HfPtSi (half-Heusler): steering its density with the biaxial strain in the (001) plane

Which biaxial strain in the (001) plane brings the density of HfPtSi (half-Heusler) to 11.7 g/cm³, give or take 0.1 g/cm³? Runs with vdW-DF-C09 in SIESTA settle it. The available runs cover -1.2, 0, +1.2 and +2.4 % and nothing in between.

The search opens at 0 %, where the result is 12.0 g/cm³. It is known that stretching a crystal usually lowers its density. With the current value too high, the search moves to +2.4 % and obtains 11.7 g/cm³. With the target reached within the tolerance, no further runs are needed. In total the search took two runs.